This page records a search for the pressure that gives Zr3Hf2Ti3Si8 (Pmm2) a density of 6.8 g/cm³, within 0.1 g/cm³. All runs were made with r2SCAN in VASP 6.6.1. Only the settings 0, 3, 6 and 12 GPa can be used for the runs.

At 0 GPa, a value of 6.2 g/cm³ is found in the first run. It is known that pressure raises the density. With the current value too low, the search was therefore moved to 3 GPa, which gave 6.3 g/cm³. Since the last step was in the right direction but too small, 6 GPa is calculated next, yielding 6.5 g/cm³. About 10.5 GPa is obtained as a linear estimate from the last two runs. 12 GPa is the nearest setting available, and 6.8 g/cm³ is found there. Since the tolerance is satisfied, the search stops at this point, after four runs.